## Locating the biaxial strain in the (010) plane at which AlInCu2O4 (C2/m) reached the desired volume per atom

In this section, the biaxial strain in the (010) plane was sought at which the volume per atom of AlInCu2O4 (C2/m) reached 11.74 Å³ to within 0.01 Å³. The runs were made with PBEsol in VASP. No settings other than -1, -0.5, 0, +0.5 and +1 % could be used for the runs.

Starting at -1 %, the calculation gave 11.67 Å³. Because stretching a crystal usually gives it more volume, and the value up to this point was too low, 0 % was taken as the next setting. It yielded 11.80 Å³. A straight line through the last two runs reached the target at about -0.46 %. The nearest available setting was -0.5 %, which gave 11.74 Å³. It fell within the tolerance, so the search stopped at this point.